This search goes through 12 aluminium vacancies to find one with a defect formation energy of 11.04 eV within 0.50 eV. Candidates are calculated one by one using PBEsol in Quantum ESPRESSO.

We start from the maximum shift of a host atom of each candidate, which earlier calculations provide. The table shows the values.

| candidate | crystal structure | defect | max. shift of a host atom (Å) |
|---|---|---|---|
| GaAlN2 | Pmc2_1 | Al vacancy, cell of 31 atoms | 0.223 |
| Ta2AlC | P6_3/mmc | Al vacancy, cell of 31 atoms | 0.067 |
| Zr4Al2CN | P-3m1 | Al vacancy, cell of 31 atoms | 0.097 |
| Zr2AlC | P6_3/mmc | Al vacancy, cell of 31 atoms | 0.150 |
| Al3InN4 | P3m1 | Al vacancy (site 5 of 6), cell of 47 atoms | 0.317 |
| ScAl2InO6 | R3 | Al vacancy (site 2 of 2), cell of 39 atoms | 0.329 |
| Al4Ga2As5P | P3m1 | Al vacancy (site 4 of 4), cell of 35 atoms | 0.273 |
| Al3CoCu2 | P4/mmm | Al vacancy (next to 6 Al and 8 Cu), cell of 23 atoms | 0.142 |
| Al3GaO6 | R3 | Al vacancy (site 3 of 3), cell of 39 atoms | 0.305 |
| LiAl | R-3m | Al vacancy, +2% biaxial strain in the (111) plane, cell of 31 atoms | 0.528 |
| Al2CS | Cm | Al vacancy (4-fold site), −1.6% biaxial strain in the (11-20) plane, cell of 31 atoms | 0.250 |
| SrAl2B2O7 | R32 | Al vacancy, cell of 35 atoms | 0.898 |

The choice is guided by what earlier results show for aluminium vacancies: where the maximum shift of a host atom is larger, the defect formation energy is mostly higher as well.

The search begins with the Al vacancy in Al2CS. Its defect formation energy is 3.89 eV. To bring the result up, we choose the Al vacancy in ScAl2InO6, whose maximum shift of a host atom of 0.329 Å is larger. Its result is 12.41 eV. A straight line through the last two results puts the target at a maximum shift of a host atom of about 0.316 Å. Among the remaining candidates, the Al vacancy in Al3InN4 comes nearest (0.317 Å), and it gives 9.14 eV. The search stops here with no hit. Judging from the results and the selection rule, the maximum shift of a host atom of the wanted crystal should lie between 0.317 Å and 0.329 Å, and no candidate left on the list has a maximum shift of a host atom in that window. For reference, the nearest value came from the Al vacancy in ScAl2InO6: 12.41 eV.